# Pressure and the Poisson's ratio of BN (wurtzite)

The pressure is sought at which the Poisson's ratio of BN (wurtzite) comes to 0.163, to within 0.002. Runs use PET-OMAD-S with UPET. Calculations are available only at 0, 4, 8 and 16 GPa.

The first run, at 0 GPa, gives 0.130.

Because the first run, at the end of the range, gave too low a value, all remaining candidates lie on one side. The next is 4 GPa, with a result of 0.140.

The last two results, joined by a straight line, point to about 13.2 GPa. At 16 GPa, the nearest setting, the result is 0.164.

The result lies within the tolerance, and the search stops here.